In this section I try to find which of 10 crystals of space group P1 has a band gap of 2.9 eV to within 0.1 eV, calculating the band gap of one candidate after another with PBE+D3(BJ) in GPAW. These calculations start from crystal structures which had been relaxed with PBEsol beforehand.

Since the mean atomic mass is already available for every candidate, it is given in the following table.

| candidate | mean atomic mass (u) |
|---|---|
| SiGeSn2O8 | 38.8 |
| SiO2 | 20.0 |
| AlGa2In2As5 | 77.1 |
| Na6AsPSe4S4 | 43.0 |
| Al5In3O12 | 33.6 |
| ZnHg2PbTe4 | 148.0 |
| Na2ZnSnO4 | 36.8 |
| In2SbAs | 106.6 |
| AlGa2In2Sb5 | 100.5 |
| Al3Ga2InN6 | 34.9 |

The choice of candidates was guided by earlier results for crystals of space group P1, which show that those with a higher mean atomic mass mostly have a smaller band gap.

Starting with In2SbAs, the band gap comes out as 0.0 eV. The result is too low, which points to a lower mean atomic mass. The next candidate is therefore Na6AsPSe4S4, with a mean atomic mass of 43.0 u, and it gives 1.0 eV. As this is too low, a crystal with a lower mean atomic mass was needed, so Al5In3O12 (mean atomic mass of 33.6 u) came next and gave 3.0 eV. This meets the target of 2.9 eV within the tolerance, so the search ends with this crystal after three runs.